My goal was to find, among 17 crystals that contain lead, one whose effective electron mass comes to 0.88 mₑ within 0.03 mₑ. I ran r2SCAN calculations in the unnamed code for one candidate at a time. From earlier calculations, the band gap of each candidate is already known:

| candidate | band gap (eV) |
|---|---|
| Ba2TiPbO6 (P4mm) | 1.44 |
| Cs2Pb2I3Br3 (Pmmm) | 1.64 |
| Ti2SnPb3O9 (P4/mmm) | 2.08 |
| Hg3PbS4 (P-43m) | 0.76 |
| Cs2Pb2Br3Cl3 (P-4m2) | 2.22 |
| HgPbTe2 (R3m) | 0.57 |
| HfTiPb2N4 (Pmc2_1) | 2.29 |
| ZnPbF4 (Cmc2_1) | 4.99 |
| CsRbPb2I6 (Pmn2_1) | 2.85 |
| ZrTiPb2O6 (R3m) | 3.00 |
| Cd5PbS6 (C2/m) | 0.84 |
| WPbO4 (I4_1/amd) | 4.02 |
| ZnPbTeSe (P3m1) | 0.97 |
| BaZr2PbO6 (Fm-3m) | 3.44 |
| CaPbO3 (R-3) | 1.98 |
| Cd4PbSe5 (C2/m) | 0.51 |
| Cs3Sr2PbCl9 (P-3m1) | 4.98 |

Earlier results for crystals that contain lead show that those with a larger band gap mostly have a larger effective electron mass, so I used that to guide my choice. The first crystal I calculated was Cd5PbS6, which gave 0.27 mₑ. Too low. Next I took BaZr2PbO6, whose band gap is larger (3.44 eV), and got 0.39 mₑ. As the last result was too low, the search moved to a larger band gap and took ZnPbF4 (4.99 eV), giving 0.86 mₑ. So this is the crystal I was looking for, and I stopped after three runs.